Matching a wanted mean nearest-neighbour distance within crystals of space group R-3m: a computational search

Among 11 crystals of space group R-3m, we look for a mean nearest-neighbour distance of 2.68 Å, allowing 0.04 Å. Candidates are calculated one after another with PET-MAD-S 1.6+D3(BJ) in UPET.

The candidates and their known mean atomic mass are as follows.

| candidate | mean atomic mass (u) |
|---|---|
| Bi4Te3Se3 | 146 |
| KBiS2 | 78 |
| NaInSe2 | 74 |
| Na5BrCl4 | 34 |
| Sc2Al2InN5 | 33 |
| K4BeAs2 | 45 |
| ZnCl2 | 45 |
| BaMgC2O6 | 28 |
| Sb2S3 | 68 |
| NaLiSb2F12 | 31 |
| GaAlN2 | 31 |

For crystals of space group R-3m, earlier results suggest that the mean nearest-neighbour distance is mostly larger where the mean atomic mass is higher, and the search follows this trend.

The first candidate is BaMgC2O6, with a mean nearest-neighbour distance of 1.52 Å. The value is too low, and KBiS2, having a higher mean atomic mass of 78 u, is therefore examined. It gives 2.93 Å. A straight line through the last two results puts the target at a mean atomic mass of about 69 u. The closest remaining candidate is Sb2S3 (68 u), which gives 2.70 Å. That matches the target of 2.68 Å, so this is the crystal sought.